This part asks at which pressure the mean nearest-neighbour distance of Pd2Pt2Si3Ge (Pm) comes to 2.4170 Å, with a tolerance of 0.0020 Å. To answer this, calculations were run with r2SCAN in VASP. Calculations can only be carried out at the following settings: 0, 5, 10, 15 and 20 GPa.

The search starts at 0 GPa, where the result is 2.4383 Å. At this stage the value is too high. Since pressure usually brings the atoms closer together, the search moved to 5 GPa, and the calculation there gave 2.4270 Å. The last two results suggest, using a straight line, that the target lies at about 9.4 GPa. The run at 10 GPa, the nearest available setting, gives 2.4167 Å. Since this lies within the tolerance, no further runs are needed.